Question: at which share of As replaced by Bi does the Debye temperature of YAs (rock salt) reach 271 K, within 7 K? Calculations with PBEsol in VASP are used to find out. We can set up runs at 0, 25, 50, 75 and 100 % and at no other setting.

Run 1, at 25 %, yields 307 K. The value is above the target. To learn the direction, 0 % is tried next and gives 356 K. A straight line through the last two runs reaches the target at about 43 %. The nearest available setting is 50 %, which gives 267 K. This meets the target of 271 K. Search ends.

Below are the runs, in the order they were done.

```
share replaced (%)  elastic Debye temperature (K)
25                                            307
0                                             356
50                                            267
```